The aim here is to find the pressure at which the maximum zone-centre phonon frequency without LO shift of Al4Te2SeS (P3m1) reaches 471 cm⁻¹ within 3 cm⁻¹, using PBE+D3(BJ) calculations in VASP. Runs are available at 0, 2, 4 and 8 GPa and at no other settings, which means the setting in question can only be one of these.

A first calculation at 0 GPa yields 456 cm⁻¹. With the first run placed at an extreme setting and its result too low, the remaining choices all lay on one side of it. The search therefore continued with 2 GPa, and the result there was 470 cm⁻¹. This lies within the tolerance, so the search ends here after two runs.